W2Se3S (single layer), band gap. Want 1.499 eV, within 0.010 eV. Will scan biaxial strain in its plane. PBE calculations in FLEUR MaX-R8.1. Structures were relaxed beforehand with a different method, PBEsol. The available settings are 0, +0.5, +1 and +2 %. Nothing in between can be run.

First run at +1 %: 1.614 eV. Too high. One run does not show which way to go. Second run at 0 %: 1.703 eV. From a straight line through the last two results: about +2.29 %. Nearest setting, +2 %, gives 1.498 eV. That is within the tolerance. We stop here.